The question for SiGe2SnO8 (Immm) is this: at which biaxial strain in the (010) plane does its minimum direct gap come to 1.86 eV, within 0.02 eV? Calculations with PBEsol+D3 in SIESTA will tell us. The crystal structures used here had been relaxed beforehand with PBEsol. Here the choice is limited: a run can be performed at -2.4, -1.6, -0.8 and 0 %, and at no other setting.

Our first run is made at -2.4 % and returns 2.18 eV. A value that is too high at an end of the range tells us which way to go, since settings exist on one side only. The next step is -0.8 %, and this run gives 1.86 eV. This meets the target of 1.86 eV within the tolerance, which brings the search to an end.